The biaxial strain in the (0001) plane is to be found at which ZrMoTeSe3 (P3m1) has a density of states near the Fermi level of 0.569 states/eV per atom, within 0.007 states/eV per atom. Calculations are done with rev-vdW-DF2 in VASP. Only the settings -2.4, -1.6, -0.8 and 0 % can be used for runs.

The first run is made at -2.4 %. Result: 0.641 states/eV per atom. The result from the first run, made at one end of the settings, is too high. The search is thus confined to one side, and -0.8 % follows. The value obtained is 0.564 states/eV per atom. This result lies within the tolerance, so no further runs are needed. Total: two runs. Exactly 0.569 states/eV per atom would be expected at about -0.904 %, interpolating between runs.